We now ask at which biaxial strain in the (010) plane the mean nearest-neighbour distance of PtIrSiGe (Pm) reaches 2.4435 Å, to within 0.0006 Å, and we answer this with calculations using PBEsol in VASP 6.6.1. Here the choice is limited: a run can be performed at -1.5, -0.75, 0, +0.75 and +1.5 %, and at no other setting.

At 0 %, the first calculation gives a value of 2.4373 Å. So far the result is too low. Physics tells us that stretching a crystal usually moves its atoms apart, and following that hint we move to +1.5 %, where the value comes out at 2.4431 Å. The result therefore lies close enough to the target of 2.4435 Å, and we stop after two runs.